The aim is to find, among 13 crystals of space group R3m, one with a minimum direct gap of 1.00 eV, within 0.10 eV. Candidates are calculated one after the other with MS2 in GPAW 26.7.0. The geometries had been relaxed with PBE before the present calculations.

Candidates, with their mean atomic mass as already known:

| candidate | mean atomic mass (u) |
|---|---|
| InAlN2 | 42.5 |
| YAlN2 | 36.0 |
| LaCuNCl | 63.0 |
| GeSiC2 | 31.2 |
| ScAlN2 | 25.0 |
| GaAlSb2 | 85.1 |
| LiGaSe2 | 58.7 |
| NaLiBrCl | 36.3 |
| CuInS2 | 60.6 |
| ZnHgS2 | 82.5 |
| AlInAs2 | 72.9 |
| B2PN | 16.7 |
| GaAlP2 | 39.7 |

The search is guided by earlier results for crystals of space group R3m, in which a higher mean atomic mass mostly came with a smaller minimum direct gap. The search starts with NaLiBrCl, which gives 5.24 eV. Above target, so the next candidate is GaAlSb2, with a higher mean atomic mass of 85.1 u. It gives 0.50 eV. The last two results define a straight line that reaches the target at a mean atomic mass of about 80.0 u. The next candidate, ZnHgS2 (82.5 u), gives 0.64 eV. Too low. A crystal with a lower mean atomic mass is chosen, AlInAs2 (72.9 u), and gives 0.81 eV. A straight line through the two latest results gives a mean atomic mass of about 62.2 u. LaCuNCl comes nearest with 63.0 u, and its result is 2.40 eV. No match was found in this search. Based on the computed values and the rule used to pick candidates, the crystal sought should have its mean atomic mass between 63.0 u and 72.9 u. The untried candidates all lie outside this range. AlInAs2 came closest, with 0.81 eV.